The band gap of PbBiClO2 (Cmcm) is calculated at several values of biaxial strain in the (100) plane with PBEsol in FLEUR, until it reaches 1.81 eV to within 0.01 eV. Runs can be carried out at -3, -2, -1 and 0 %, and nowhere in between.

At -1 %, the first calculation gives 1.90 eV.

This is too high, and a single run does not show which way to move, so a second run is made at -2 %. It gives 1.85 eV.

A straight line through the last two runs reaches the target at about -2.8 %. The nearest available setting is -3 %, which gives 1.79 eV.

No available setting reaches 1.81 eV within the tolerance. The adjacent settings -3 % and -2 % give results on either side of it. Setting -3 % is the closer, with 1.79 eV, and a linear estimate between the two gives about -2.7 %.

For reference, the runs are summarised here in the sequence in which they were made.

```
strain (%)  band gap (eV)
-1                   1.90
-2                   1.85
-3                   1.79
```